Selecting among crystals that contain arsenic by maximum zone-centre phonon frequency without LO shift

The aim is to find, among 9 crystals that contain arsenic, a crystal whose maximum zone-centre phonon frequency without LO shift comes to 115 cm⁻¹ within 20 cm⁻¹. The maximum zone-centre phonon frequency without LO shift of one candidate at a time is calculated with r2SCAN in the unnamed plane-wave code.

Earlier calculations give the volume per atom of each candidate, and these values are listed in the following table.

```json
[
  {"candidate": "Rb3As", "structure": "P6_3/mmc", "volume per atom (Å³)": 43.01},
  {"candidate": "Al3B2AsP4", "structure": "R3m", "volume per atom (Å³)": 17.44},
  {"candidate": "HfTiAsC", "structure": "P4/mmm", "volume per atom (Å³)": 15.36},
  {"candidate": "AlGaIn2Sb3As", "structure": "Cm", "volume per atom (Å³)": 30.34},
  {"candidate": "Mo2AsP", "structure": "P-6m2", "volume per atom (Å³)": 15.25},
  {"candidate": "SrCd2As2", "structure": "P-3m1", "volume per atom (Å³)": 25.87},
  {"candidate": "In3BAs2P2", "structure": "R3m", "volume per atom (Å³)": 23.50},
  {"candidate": "Al2In3As5", "structure": "I-4m2", "volume per atom (Å³)": 26.10},
  {"candidate": "In5AsP3N", "structure": "R3m", "volume per atom (Å³)": 24.14}
]
```

Since earlier results for crystals that contain arsenic show that those with a larger volume per atom mostly have a lower maximum zone-centre phonon frequency without LO shift, the volume per atom served as a guide in choosing the next candidate.

1. For In5AsP3N, the first crystal tried, the result is 507 cm⁻¹.
2. To bring the value down, the search turns to Rb3As, which has a larger volume per atom of 43.01 Å³. Its result is 102 cm⁻¹.

That result matches the target of 115 cm⁻¹, so this crystal is the one that was sought.